This part of the report searches 8 crystals of three elements for one with an effective electron mass of 0.39 mₑ, within 0.03 mₑ, and the effective electron mass of each candidate is calculated in turn with revPBE in Quantum ESPRESSO. These calculations start from crystal structures which had been relaxed with PBE beforehand. The table below gives the band gap for each candidate, taken from earlier calculations.

```
candidate,structure,band gap (eV)
WTeO6,P4mm,0.37
LuGa3O6,Cm,2.53
Na3Li3As2,P3m1,0.73
MgAl2O4,R3m,4.53
ScAlN2,R-3m,0.84
Sr2I2O,Cmmm,2.68
NbAlO4,I4_1/a,2.97
Mn2CdO4,Fddd,0.94
```

Among crystals of three elements, previous results suggest that when the band gap is larger, the effective electron mass is mostly larger too, so this relation was used to select candidates.

The search begins with Na3Li3As2, for which the calculation gives 0.11 mₑ.

Since the result is too low, I chose a crystal with a larger band gap next, namely Mn2CdO4 (0.94 eV), and it gives 0.94 mₑ.

As this is too high, a crystal with a smaller band gap was needed, so ScAlN2 (band gap of 0.84 eV) came next and gave 0.38 mₑ.

This is close enough to the target of 0.39 mₑ, so this crystal is the one that was sought, found after three runs.